This section describes a search among 9 crystals that contain fluorine for a minimum direct gap of 3.8 eV, with a tolerance of 0.2 eV. Calculations are performed with TPSS in VASP, one candidate at a time. Prior to these calculations, all structures were relaxed with PBE. The mean atomic mass of each candidate is already known and is listed in the following table.

```
candidate,structure,mean atomic mass (u)
MgF2,rutile,20.8
InTlBi2F8,Cm,74.1
CsPbIF2,Pmmm,101.0
Na2LiAg2F5,Imm2,36.4
PbF2,fluorite,81.7
CdPbF4,P4/mmm,65.9
CsP4F13,I-4,28.0
CsCdIF2,Pmmm,82.0
KF,rock salt,29.0
```

The choice of candidates is guided by earlier results for crystals that contain fluorine, in which a higher mean atomic mass mostly goes with a smaller minimum direct gap.

The calculation of KF is carried out first and gives 6.5 eV. A higher mean atomic mass is sought in the next candidate because the last result lies above the target. This leads to InTlBi2F8, with 74.1 u, which gives 3.7 eV. The target is thereby met within the tolerance, and this crystal is taken as the one looked for.